There are 16 films that contain aluminium. We need one with an electron affinity of 2.514 eV within 0.050 eV. Each candidate is run separately with PBE in GPAW. Earlier runs already give the band gap for all candidates. See the table.

| candidate | crystal structure | film | band gap (eV) |
|---|---|---|---|
| Al2GaSbAs2(100) | I-4m2 | 4.2 Å | 1.19 |
| AlInAsP(11-20) | R3m | 4.1 Å | 1.95 |
| AlIn4SbP4(010) | Cm | 8.4 Å | 1.26 |
| AlIn2N3(100) | Cmc2_1 | 5.1 Å | 0.31 |
| Al2AsP(11-20) | P3m1 | 11.9 Å | 1.61 |
| Al3As2P(010) | Imm2 | 12.0 Å | 1.10 |
| AlGa2Sb2As(11-20) | P3m1 | 8.6 Å | 0.85 |
| Al2BiAs(11-20) | R3m | 8.6 Å | 0.74 |
| Al4GaAs2P3(100) | Imm2 | 4.0 Å | 2.16 |
| Al3SbAs2(100) | I-4m2 | 8.3 Å | 0.82 |
| AlCuNCl(11-20) | P3m1 | 6.5 Å | 1.46 |
| AlAs(11-20) | wurtzite | 6.1 Å | 1.01 |
| Al3SbAsP(010) | Imm2 | 8.2 Å | 0.74 |
| Al2InSb3(11-20) | P3m1 | 6.7 Å | 0.18 |
| NbAlO4(010) | Cmmm | 13.2 Å | 1.68 |
| YAlO3(11-20) | R-3c | 8.0 Å | 3.88 |

Earlier results on films that contain aluminium are used here. In that group, the electron affinity is mostly smaller where the band gap is larger. Start: Al3SbAsP(010), with an electron affinity of 4.214 eV. Too high. Next is a crystal with a larger band gap: YAlO3(11-20), at 3.88 eV. It gives 2.485 eV. That matches the target of 2.514 eV. This is the crystal sought.